**Dependence of the mean nearest-neighbour distance of ZrNb5 (P2/m) on the strain along [010] under uniaxial stress and choice of a working point**

For ZrNb5 (P2/m), the strain along [010] under uniaxial stress is to be found at which the mean nearest-neighbour distance comes to 2.8394 Å ± 0.0005 Å. Each setting is calculated with PBE in VASP. We can perform runs at -0.75, 0, +0.75 and +1.5 %, but at no other settings.

At 0 %, the starting point, the calculation gives 2.8383 Å. The value is too low so far. To learn how it responds, the next run is at -0.75 %, giving 2.8395 Å.

That is within the tolerance, and no further run is needed. Interpolation between the calculated points suggests that 2.8394 Å is met exactly at about -0.687 %.